Screening of crystals that contain magnesium for a given bulk modulus

This search looks for a bulk modulus of 32.0 GPa, within 3.0 GPa, among 10 crystals that contain magnesium. Each candidate is calculated in turn with SevenNet-l3i5 in SevenNet. Earlier calculations give the formation energy of each candidate, as listed below.

| candidate | structure | formation energy (eV/atom) |
|---|---|---|
| Rb2LuYMg8Sb8 | C2/m | −0.5408 |
| Mg5TeS4 | I4/m | −1.2400 |
| Mg2Zn2SiGeO8 | Imm2 | −2.1170 |
| MgZn2Cd2HgO6 | Cm | −1.2508 |
| Mg14SiAs | Amm2 | 0.0087 |
| MgZnCd2Hg2O6 | Cm | −1.0410 |
| MgAu | CsCl type | −0.6184 |
| Mg2Cu2SeS3 | P3m1 | −0.7327 |
| MgPtSb | half-Heusler | −0.7175 |
| Mg2Si | antifluorite | −0.1013 |

In earlier results for crystals that contain magnesium, a higher formation energy usually accompanies a lower bulk modulus. Candidates are chosen with this in mind.

We compute Rb2LuYMg8Sb8 first and obtain 37.3 GPa. The value lies above the target, so we move to a higher formation energy. Mg2Si has −0.1013 eV/atom and gives 57.5 GPa. Against the rule of thumb, Mg2Si increases the distance to the target. The formation energy is thus not all that counts. Since the value is above the target, we try Mg14SiAs, with a higher formation energy of 0.0087 eV/atom. This gives 33.9 GPa. With this result inside the tolerance, the search identifies this crystal and stops.